Finding the strain along [001] under uniaxial stress that gives HfNb2MoC4 (C2/m) the wanted volume per atom

At which strain along [001] under uniaxial stress does the volume per atom of HfNb2MoC4 (C2/m) reach 11.237 Å³, within 0.008 Å³? To answer this, we ran r2SCAN calculations in VASP. The available runs cover -1.5, -0.75, 0, +0.75 and +1.5 %, and nothing in between or beyond.

At 0 %, the first result is 11.280 Å³. The value so far is too high. Since stretching a crystal usually gives it more volume, the next setting to try is −0.75 %, which gives 11.238 Å³. That counts as a match for the target, and the search ends here after two runs.